# Screening crystals that contain gadolinium for a target maximum zone-centre phonon frequency without LO shift

Target: a maximum zone-centre phonon frequency without LO shift of 629.5 cm⁻¹, within 20.0 cm⁻¹, among 9 crystals that contain gadolinium. Candidates are run one by one with PET-OMat-S in UPET. The table lists the volume per atom of every candidate, taken from earlier calculations.

```
candidate     structure  volume per atom (Å³)
GdYP2              R-3m                23.227
GdCoAgB2          I-4m2                13.019
GdNiSi           P4/nmm                18.093
Gd2Fe3Ru3Si4       P2/m                15.301
LaGdPd4           F-43m                19.833
GdGa3O6              R3                11.211
GdCr2Ge2         I4/mmm                17.052
Gd2TiCoO6         Fm-3m                11.476
GdY                R-3m                32.620
```

Guide for crystals that contain gadolinium, from earlier results: a larger volume per atom mostly comes with a lower maximum zone-centre phonon frequency without LO shift. Calculated first, GdNiSi has a maximum zone-centre phonon frequency without LO shift of 313.2 cm⁻¹. Too low. Next comes GdGa3O6, with a smaller volume per atom of 11.211 Å³, giving 632.4 cm⁻¹. Target met: GdGa3O6 gives 632.4 cm⁻¹, after two runs.